# A search of crystals that contain gallium for a prescribed minimum direct gap

This entry searches 12 crystals that contain gallium for a minimum direct gap of 1.76 eV, allowing a deviation of 0.09 eV. Each candidate is calculated separately with AM05 in SIESTA 5.4.2. The crystal structures had previously been relaxed with r2SCAN, and these calculations were made on the relaxed structures. The following table gives the mean atomic mass of every candidate, which is available beforehand:

| candidate | structure | mean atomic mass (u) |
|---|---|---|
| Sc3ZnGaCdO8 | R3m | 36 |
| AlGaS3 | C2/m | 39 |
| Ga2In4As3P3 | Cm | 76 |
| GaAlAs2 | Pmc2_1 | 62 |
| Al4GaSb5 | Imm2 | 79 |
| GaAlP2 | Pmc2_1 | 40 |
| AlGaB2N4 | R3m | 22 |
| GaInO3 | R32 | 47 |
| Zn6Al3GaO12 | Cm | 33 |
| AlGaIn3P5 | Imm2 | 60 |
| ScAlGaInAs4 | Pm | 70 |
| YSc4GaN6 | Cm | 35 |

Within crystals that contain gallium, earlier calculations show that a smaller minimum direct gap mostly accompanies a higher mean atomic mass. Candidates are chosen with this in mind.

The first calculation concerns Al4GaSb5, and the result is 1.14 eV.

Being too low, this result points to a crystal with a lower mean atomic mass. The choice falls on ScAlGaInAs4 (70 u), which yields 0.70 eV.

The calculation for ScAlGaInAs4 does not follow the rule of thumb, as the result moves away from the target. Other factors besides the mean atomic mass are evidently involved, and further candidates are considered. Since the value is too low, GaInO3 is calculated next, its mean atomic mass (47 u) being lower. The result is 1.82 eV.

The search thus ends with this crystal, whose value matches the target of 1.76 eV within the tolerance.